The target is a density of states near the Fermi level of 1.15 states/eV per atom, within 0.04 states/eV per atom, among 11 crystals of space group I4mm. Each candidate is calculated in turn with LDA, using the unnamed code. Earlier calculations give the volume per atom of each candidate, as listed below.

| candidate | volume per atom (Å³) |
|---|---|
| SrLaCuO4 | 12.45 |
| GaBiTeO2 | 16.75 |
| SrGdCuO4 | 11.83 |
| Al6CuIrMo | 16.48 |
| Al6CuRuMo | 16.38 |
| InBiSeO2 | 16.78 |
| SrEuCuO4 | 11.94 |
| TiCoNiSi6 | 13.58 |
| KNa3Ga6 | 22.87 |
| Co2Ni2Pd | 10.97 |
| AlBiTeO2 | 17.22 |

In earlier results for crystals of space group I4mm, crystals whose volume per atom is larger mostly had a lower density of states near the Fermi level. The search follows this rule within the family.

A first calculation, for TiCoNiSi6, yields 0.33 states/eV per atom. Since the result falls short of the target, Co2Ni2Pd follows, its volume per atom being smaller at 10.97 Å³. The result is 1.17 states/eV per atom. This crystal matches the target of 1.15 states/eV per atom and is the one that was looked for. The search ends after two runs.